## La2Zr2O7 (Fd-3m): share of La replaced by Y needed for a given lattice parameter a

La2Zr2O7 (Fd-3m), lattice parameter a. Want 10.87 Å, within 0.02 Å. Will scan share of La replaced by Y. PBE calculations in Quantum ESPRESSO. We can compute at 0, 25, 50, 75 and 100 % and at no other settings.

At 100 % the value is 10.55 Å. Too low at the first run, which sat at the edge of the settings. So we can only go one way. The next run uses 75 %. Result: 10.63 Å. By a straight line through the last two points, the target lies at about 0 %. The run at 0 %, the closest setting available, gives 10.86 Å. That is within the tolerance. We stop here.